Which of these 10 crystals with the half-Heusler structure has a minimum optical phonon frequency of 171.45 cm⁻¹, within 6.00 cm⁻¹? We find out by calculating one candidate after another with PBEsol in Quantum ESPRESSO. The table lists the bulk modulus of every candidate, taken from earlier calculations.

```
candidate  bulk modulus (GPa)
AlCuIr                    173
HfAlPd                    130
NaAlGe                     48
ZnAlAu                    109
BaSrSi                     26
TaRuP                     224
BaSrSn                     24
TiGaAu                    134
BaSrGe                     25
TiNiGe                    161
```

In earlier results for crystals with the half-Heusler structure, bulk modulus and minimum optical phonon frequency mostly rise together: a higher bulk modulus, a higher minimum optical phonon frequency. That tells us where to look.

The first run, for BaSrSn, gives 93.19 cm⁻¹. Too low, so we go to a higher bulk modulus: HfAlPd (130 GPa), which gives 169.17 cm⁻¹. This crystal meets the condition, and the search ends here.